We search 12 crystals that contain chlorine for a minimum direct gap of 7.6 eV within 0.3 eV, running G0W0@LDA in ABINIT 10.8.3 on one candidate after another. The structures are relaxed with PBEsol first and then used as they are. The mean atomic mass is known beforehand for each candidate:

| candidate | structure | mean atomic mass (u) |
|---|---|---|
| CuCl | wurtzite | 49.50 |
| K2NaCl3 | P-3m1 | 34.59 |
| CaCl2 | fluorite | 36.99 |
| KPb2PCl2 | P-6m2 | 92.56 |
| Mg2AsCl | P3m1 | 39.75 |
| Cs2BrCl | P4/mmm | 95.29 |
| TlCl | rock salt | 119.91 |
| AgCl | CsCl type | 71.66 |
| LiCl | wurtzite | 21.20 |
| Tl2BrCl | P4/mmm | 131.03 |
| NaCl | rock salt | 29.22 |
| CsCl | rock salt | 84.18 |

For crystals that contain chlorine, earlier results link a higher mean atomic mass to a smaller minimum direct gap in most cases, and the search follows this trend.

The first calculation, for Tl2BrCl, returns a minimum direct gap of 2.8 eV.

That is too low, so the next candidate has a lower mean atomic mass: AgCl, at 71.66 u. It gives 3.8 eV.

The result falls short of the target. We move to a lower mean atomic mass and take NaCl (29.22 u), which yields 8.1 eV.

A linear estimate places the target at about 34.15 u in mean atomic mass, so we run K2NaCl3, whose mean atomic mass of 34.59 u is nearest. The result is 8.0 eV.

The result exceeds the target. We move to a higher mean atomic mass and take CaCl2 (36.99 u), which yields 7.8 eV.

This crystal fits the target of 7.6 eV, and the search stops here.